# How the volume per atom of B4SbAs3 (Cm) responds to biaxial strain in the (001) plane

We seek the biaxial strain in the (001) plane for which the volume per atom of B4SbAs3 (Cm) equals 13.96 Å³ within 0.03 Å³. The calculations are done with LDA using VASP. Runs were possible only at the settings -3, -2, -1 and 0 %.

The first run, at 0 %, gives 14.40 Å³. The result so far is too high. It is known that stretching a crystal usually gives it more volume. The next run therefore uses −1 %. It gives 14.18 Å³.

A straight line through the last two runs reaches the target at about −2.0 %. The nearest available setting is −2 %. It gives 13.96 Å³. The run at −2 % gives 13.96 Å³, which is close enough to 13.96 Å³. This concludes the search.